### Screening crystals that contain gallium for a target elastic constant C44

We search 10 crystals that contain gallium for one with an elastic constant C44 of 16 GPa. A deviation of up to 3 GPa is accepted. Each candidate is calculated in turn with PET-OMat-S in UPET. The formation energy of every candidate is known from earlier calculations. It is shown below.

| candidate | structure | formation energy (eV/atom) |
|---|---|---|
| BaGa3Cu | I4mm | -0.347 |
| Ga3As2N | P3m1 | -0.109 |
| Al5GaP2N4 | P31m | -0.815 |
| VGaSnC | P3m1 | 0.438 |
| Al4GaInN6 | P3m1 | -0.992 |
| ZnGa2SnN4 | I-42m | -0.250 |
| ScAl2GaN4 | I-4 | -1.208 |
| GaInSb2 | P3m1 | -0.104 |
| GaBP2 | P-4m2 | -0.196 |
| Ga2InAs3 | P3m1 | -0.275 |

We use a rule from earlier results for crystals that contain gallium. In these crystals, the elastic constant C44 mostly falls as the formation energy rises. So a higher formation energy points to a lower elastic constant C44.

Al4GaInN6 is the first candidate. It gives an elastic constant C44 of 93 GPa.

The value lies above the target. So the next candidate should have a higher formation energy. We take GaInSb2, whose formation energy is -0.104 eV/atom. The result is 18 GPa.

This crystal meets the target within the tolerance. No further candidates are needed.